I ask which of 13 crystals of three elements has a maximum zone-centre phonon frequency without LO shift of 1595.73 cm⁻¹, within 20.00 cm⁻¹, and calculate the maximum zone-centre phonon frequency without LO shift one candidate at a time with PBE+D4 in VASP. The mean nearest-neighbour distance of each candidate is known from earlier calculations and is listed in the table below.

| candidate | structure | mean nearest-neighbour distance (Å) |
|---|---|---|
| NaLi2Sb | Heusler | 2.93 |
| NaHF2 | R-3m | 1.44 |
| Hg2TeSe | P-4m2 | 2.73 |
| Cd2TeS | P3m1 | 2.61 |
| Li2MgO2 | P-3m1 | 1.96 |
| RbCdF3 | cubic perovskite | 2.42 |
| Cd2TeSe | P-4m2 | 2.71 |
| Al5CuS8 | F-43m | 2.29 |
| BaAg2Se2 | I4/mmm | 2.89 |
| CsCdF3 | cubic perovskite | 2.45 |
| Li2AgSb | Heusler | 2.80 |
| CaIn2Si2 | P4mm | 2.78 |
| In2SeS | P-6m2 | 2.60 |

For crystals of three elements, earlier results indicate that the maximum zone-centre phonon frequency without LO shift is mostly lower where the mean nearest-neighbour distance is larger. This guides my choice.

A first calculation for Cd2TeS yields 256.28 cm⁻¹. The result falls short of the target. I therefore choose NaHF2, whose mean nearest-neighbour distance is smaller at 1.44 Å, and obtain 1583.41 cm⁻¹. This crystal is the one sought, as its value is close enough to 1595.73 cm⁻¹ to meet the tolerance.